We want the pressure at which the minimum direct gap of Zr2HfO6 (P-3m1) reaches 3.665 eV, within 0.005 eV, and we find it with PBEsol calculations in SIESTA 5.4.2. The settings we can actually compute are 0, 2, 4 and 8 GPa, and that is the full list.

At 0 GPa, our first calculation gives 3.640 eV. Starting at an end of the range, we get a value that is too low. That leaves one direction to search in. 4 GPa comes next and gives 3.690 eV. The linear estimate from the last two runs puts the target at about 2.0 GPa. So we go to 2 GPa, the nearest setting we have, which gives 3.666 eV. That is within the tolerance, so we stop here after three runs.